Which of 15 crystals that contain tellurium has an effective electron mass of 1.07 mₑ, within 0.05 mₑ? The effective electron mass is calculated with LDA in VASP, one candidate at a time. Structures come from a prior relaxation with r2SCAN.

From earlier calculations, the candidates have the following band gaps:

```
candidate    structure  band gap (eV)
Cd8Te7Se          Pmm2          0.330
KNa3Te2O6          P-3          3.474
Cd12TeSeS10         P1          0.531
NaLiY2Te4           Cm          0.742
K3NaTe2O6          P-3          3.483
YCuTe2           I-42d          1.115
Zn5TeSe3S         Imm2          0.870
Cd5Te4Se         I-4m2          0.347
Zn2AlAgTe4       I-42m          0.901
Mg8Te7Se          Pmm2          2.020
MgZn2Te2Se          Cm          0.795
KNaTeO3             P3          3.429
ScCuTe2          I-42d          0.985
Na2TeO3            P-3          3.213
BeCd4Te3Se2         Cm          0.432
```

Among crystals that contain tellurium, earlier results link a larger band gap to a larger effective electron mass in most cases. The search uses this. The first candidate is Zn2AlAgTe4, with an effective electron mass of 0.08 mₑ. This is too low, so the next candidate has a larger band gap: Na2TeO3, at 3.213 eV. It gives 1.10 mₑ. That matches the target of 1.07 mₑ, so this is the crystal sought. The search ends after two runs.